**Volume per atom of ZnSe (wurtzite) as a function of biaxial strain in the (0001) plane**

For ZnSe (wurtzite), we look for the biaxial strain in the (0001) plane that brings the volume per atom to 23.15 Å³, to within 0.04 Å³, using PET-OMat-S+D3(BJ) calculations in UPET 0.3.1. Runs can be done only at -0.75, 0, +0.75 and +1.5 %, and at no other settings.

We start at 0 %, which gives 22.68 Å³. The current value is too low. It is known that stretching a crystal usually gives it more volume, so +1.5 % is the sensible next setting. It gives 23.17 Å³. Close enough to 23.15 Å³, so no further runs are needed. For exactly 23.15 Å³, interpolating between the runs gives a setting of about +1.439 %.